Among 13 crystals of three elements, a crystal with a band gap of 4.643 eV (tolerance 0.100 eV) was sought. Each candidate was calculated in turn with PBEsol+D3 in SIESTA. The geometries used were taken from prior relaxations with PBEsol. The table below gives the known mean atomic mass for every candidate.

\begin{tabular}{lr}
\hline
candidate & mean atomic mass (u) \\
\hline
Al2InN3 (P3m1) & 35.1 \\
NaBiS2 (Cccm) & 74.0 \\
GaInO3 (R3c) & 46.5 \\
Ge5PbC6 (P3m1) & 53.5 \\
Sn2CO6 (C222) & 38.4 \\
MgCd3S4 (P2\_1/m) & 61.2 \\
Al2GaN3 (Cm) & 27.6 \\
GaBiO3 (R3c) & 65.3 \\
Ga5InN6 (R3) & 45.6 \\
GaAlAs2 (P-4m2) & 61.6 \\
MgZn5O6 (P31m) & 37.3 \\
LiAlO2 (P4\_12\_12) & 16.5 \\
AgBiS2 (R-3m) & 95.2 \\
\hline
\end{tabular}

Earlier results for crystals of three elements showed that those with a higher mean atomic mass mostly had a smaller band gap. This trend was used to choose the next candidate.

The search started with MgZn5O6, which gave 1.277 eV. With the result too low, the search moved to a lower mean atomic mass: Al2GaN3 (27.6 u), which gave 3.378 eV. The last two results, joined by a straight line, indicated a mean atomic mass of roughly 21.8 u. The next candidate was LiAlO2 (16.5 u), giving 4.606 eV. The requirement was met, and no further crystals were examined.